Which of 10 crystals that contain mercury reaches a minimum direct gap of 2.649 eV, within 0.100 eV? We answer this with r2SCAN in VASP 6.6.1, calculating one candidate at a time. The calculations start from structures already relaxed with PBE.

Each candidate comes with a known mean atomic mass, listed below.

```
candidate          mean atomic mass (u)
HgZnTe2 (P3m1)                      130
CdHgC2O6 (R-3)                       43
Cd2HgSeS2 (P3m1)                     95
HgCdTe2 (P-4m2)                     142
Mg2ZnHgTe4 (R3m)                    103
Hg2PbSeS2 (P3m1)                    125
BeCd2Hg2Te5 (R3m)                   127
ZnHgPt2F12 (P-1)                     55
ZnHgPbTe3 (P3m1)                    143
CaHgI2F2 (R-3m)                      89
```

For crystals that contain mercury, earlier results link a higher mean atomic mass to a smaller minimum direct gap in most cases, and the choice of the next candidate follows this trend.

1. First, we calculate Cd2HgSeS2 and obtain 0.334 eV.
2. To raise the value, the next candidate is CdHgC2O6, with a lower mean atomic mass of 43 u. It gives 2.682 eV.

This crystal reaches the target of 2.649 eV within the tolerance, and the search stops.